Searching films with (11-20) faces for a target ionisation energy

I searched 15 films with (11-20) faces for an ionisation energy of 4.926 eV, allowing 0.050 eV either way, calculating one candidate at a time with LDA in CP2K. I took the crystal structures as relaxed with PBEsol and did not relax them again. From earlier calculations I already have the band gap of every candidate. They are listed here:

```json
[
  {"candidate": "PbSbAsO6(11-20)", "crystal structure": "P312", "film": "5.1 Å", "band gap (eV)": 2.7},
  {"candidate": "CdHg2S3(11-20)", "crystal structure": "P3m1", "film": "6.2 Å", "band gap (eV)": 1.1},
  {"candidate": "InBP2(11-20)", "crystal structure": "R3m", "film": "9.1 Å", "band gap (eV)": 0.2},
  {"candidate": "Si3Ge2Sn(11-20)", "crystal structure": "P3m1", "film": "8.1 Å, H-capped", "band gap (eV)": 1.2},
  {"candidate": "AlGa2N3(11-20)", "crystal structure": "P3m1", "film": "4.7 Å", "band gap (eV)": 1.3},
  {"candidate": "SiGeSn2(11-20)", "crystal structure": "R3m", "film": "8.6 Å, H-capped", "band gap (eV)": 1.0},
  {"candidate": "Ga2InSbAs2(11-20)", "crystal structure": "P3m1", "film": "6.3 Å", "band gap (eV)": 0.2},
  {"candidate": "GaInSbP(11-20)", "crystal structure": "P3m1", "film": "4.2 Å", "band gap (eV)": 1.6},
  {"candidate": "SnPb2Se3(11-20)", "crystal structure": "P-3m1", "film": "8.5 Å", "band gap (eV)": 0.7},
  {"candidate": "ZrSiC2(11-20)", "crystal structure": "R3m", "film": "6.6 Å", "band gap (eV)": 0.7},
  {"candidate": "AlGa2As3(11-20)", "crystal structure": "P3m1", "film": "6.0 Å", "band gap (eV)": 0.2},
  {"candidate": "Hg5Se2S3(11-20)", "crystal structure": "R3m", "film": "8.5 Å", "band gap (eV)": 0.8},
  {"candidate": "Ga3AlN4(11-20)", "crystal structure": "P3m1", "film": "4.7 Å", "band gap (eV)": 1.4},
  {"candidate": "GaInSbAs(11-20)", "crystal structure": "P3m1", "film": "6.4 Å", "band gap (eV)": 0.4},
  {"candidate": "MgO(11-20)", "crystal structure": "wurtzite", "film": "6.6 Å", "band gap (eV)": 2.8}
]
```

Earlier results show that, among films with (11-20) faces, a larger band gap mostly goes with a higher ionisation energy. This guided which candidate I tried next.

For the first candidate, PbSbAsO6(11-20), I obtained 6.926 eV. Too high. I picked GaInSbAs(11-20) next, with a smaller band gap of 0.4 eV, and obtained 5.037 eV. To bring the value down, I turned to a crystal with a smaller band gap. That was InBP2(11-20), at 0.2 eV, which gave 4.963 eV. This crystal is the one I was looking for, so the search ends here.